For ScTaO4 (Cmmm), the biaxial strain in the (100) plane is varied until the band gap reaches 2.59 eV within 0.01 eV, with each run calculated by PBEsol in Quantum ESPRESSO. The choice is limited to -3, -2, -1 and 0 %, because runs were possible only at these settings.

A first run at −3 % results in 2.50 eV. With the first run at the limit of the range and its value too low, only the settings on the far side were left to try. −1 % came next and gave 2.56 eV. A linear estimate based on the last two runs points to about 0.0 %. We therefore run at 0 %, the closest available setting, and obtain 2.59 eV. The difference from the target is within the tolerance, and the search was complete after three runs.